# Finding the thickness of a film with (11-20) faces that gives NbS (WC type) the wanted work function

This search concerns NbS (WC type). We want the thickness of a film with (11-20) faces at which its work function is 4.410 eV, within 0.009 eV. All runs use optB88-vdW in CP2K. The available settings are 4.9, 6.5, 8.2 and 9.8 Å. No other values can be used.

The first run is at 8.2 Å. It gives 4.339 eV.

The value is too low. We do not yet know the direction. A second run at 6.5 Å gives 4.319 eV.

We went the wrong way. A run on the other side, at 9.8 Å, gives 4.416 eV.

The result is within the tolerance. The search is done.